Problem: at which pressure does the maximum zone-centre phonon frequency without LO shift of MgScSe2I (I-4m2) reach 309.50 cm⁻¹, to within 2.00 cm⁻¹? This is answered by calculations with PBEsol in GPAW 26.7.0. The runs are restricted to 0, 1.5, 3, 4.5 and 6 GPa, and no other settings are available.

Run 1 at 0 GPa: 295.45 cm⁻¹. Since the first run was already at an end of the range and came out too low, all remaining settings lie on one side. 3 GPa is next and gives 321.47 cm⁻¹. A straight line through the two latest results meets the target near 1.6 GPa, so the next run is at 1.5 GPa: 309.08 cm⁻¹. This falls within the tolerance, which ends the search.